Among crystals of three elements, one crystal with the wanted minimum direct gap

The task is to find, among 12 crystals of three elements, one whose minimum direct gap equals 4.650 eV to within 0.200 eV. Candidates are calculated one after another with revPBE, using Quantum ESPRESSO. All structures entered the calculations already relaxed, the relaxation having been done with PBEsol. For each candidate, the mean atomic mass is available in advance, as shown here.

| candidate | mean atomic mass (u) |
|---|---|
| LiPN2 (I-42d) | 16.5 |
| ZrTi3O8 (C222) | 30.2 |
| YAlO3 (Imma) | 32.8 |
| TiSnO3 (Amm2) | 42.9 |
| HfSi2O6 (C2) | 36.7 |
| AlIn2Sb3 (Imm2) | 103.7 |
| WMoO6 (P4mm) | 47.0 |
| ZrTiO4 (I-4m2) | 33.8 |
| HfSiO4 (Cmmm) | 45.1 |
| FeAsCl (Pmn2_1) | 55.4 |
| Bi2SeO2 (I4/mmm) | 105.8 |
| MgHgS2 (P3m1) | 72.3 |

For crystals of three elements, earlier work suggests a general tendency: where the mean atomic mass is higher, the minimum direct gap is mostly smaller. The search makes use of this.

The search starts with Bi2SeO2, which gives 1.555 eV. With the value below the target, FeAsCl is chosen for its lower mean atomic mass of 55.4 u. Its result is 0.516 eV. With FeAsCl, the value moved in the wrong direction, a reminder that the mean atomic mass is only a rough guide. The search proceeds. Since the value is too low, the next candidate should have a lower mean atomic mass. LiPN2, with 16.5 u, gives 4.780 eV. The result identifies this crystal as the one sought, which concludes the search.